# Search over thickness of a film with (11-20) faces for a chosen surface energy of CoAg (WC type)

The task is to find the thickness of a film with (11-20) faces at which the surface energy of CoAg (WC type) reaches 1.01 J/m², within 0.01 J/m². Calculations with PBE in GPAW answer this. Calculations are available only at 4.1, 5.4, 6.8 and 8.1 Å.

The first run is at 4.1 Å. It gives 1.16 J/m².

A value that is too high came from the first run. That run used a setting at the end of the range. The remaining candidates all lie on one side. 6.8 Å comes next. The result is 1.01 J/m². The result matches the target of 1.01 J/m² within the tolerance. No further run is needed.